Using PBE in VASP 6.6.1, I look for the biaxial strain in the (001) plane at which ZrHf2MoO8 (P2) reaches a density of 6.57 g/cm³, within 0.01 g/cm³. The settings I can compute are limited to -0.8, 0, +0.8 and +1.6 %.

Starting at 0 %, I get 6.66 g/cm³. The value so far is too high. Since stretching a crystal usually lowers its density, I moved to +0.8 %, which gives 6.62 g/cm³. Fitting a straight line to the last two runs, I expect the target near +1.80 %. The run at +1.6 %, the nearest option, gives 6.57 g/cm³. That is within the tolerance, so the search ends here.